One at a time, 9 crystals that contain molybdenum are calculated with PET-OMAD-S in UPET 0.3.1 until one gives a formation energy of 0.36 eV/atom within 0.02 eV/atom. Earlier calculations give the volume per atom of each candidate, as listed below.

| candidate | volume per atom (Å³) |
|---|---|
| WMoN (R3m) | 11.7 |
| WMoSi4 (Cmme) | 13.3 |
| TaMoC2 (Imm2) | 10.7 |
| MgMoN2 (P-6m2) | 9.9 |
| AgMo3 (Pm-3n) | 15.4 |
| TaMo2B6 (R-3m) | 8.8 |
| V2WMoSi8 (Cmm2) | 12.9 |
| TiAl4Mo (C2/m) | 15.1 |
| NbV4Mo (F-43m) | 14.2 |

Earlier results for crystals that contain molybdenum indicate that those with a larger volume per atom mostly have a higher formation energy, which is used to guide the search.

1. The first candidate, NbV4Mo, gives a formation energy of -0.01 eV/atom.
2. A larger volume per atom is needed, and AgMo3 (15.4 Å³) is calculated next, returning 0.37 eV/atom.

This identifies the crystal sought, which concludes the search.